We look for the pressure at which PbS (rock salt) has a volume per atom of 24.5 Å³, within 0.1 Å³, using PBEsol in VASP. Keep in mind that runs can be done only at 0, 1, 2 and 3 GPa.

The search begins with a run at 0 GPa, which gives 25.7 Å³. The value so far is too high. Since pressure lowers the volume per atom, the next run uses 2 GPa, which gives 24.9 Å³. A linear estimate from the last two runs puts the target near 3.0 GPa. We run at 3 GPa, the closest setting available, and get 24.5 Å³. That is close enough to the target of 24.5 Å³, and the search stops.

The runs described above are listed here in the sequence in which they were done.

| pressure (GPa) | volume per atom (Å³) |
|---|---|
| 0 | 25.7 |
| 2 | 24.9 |
| 3 | 24.5 |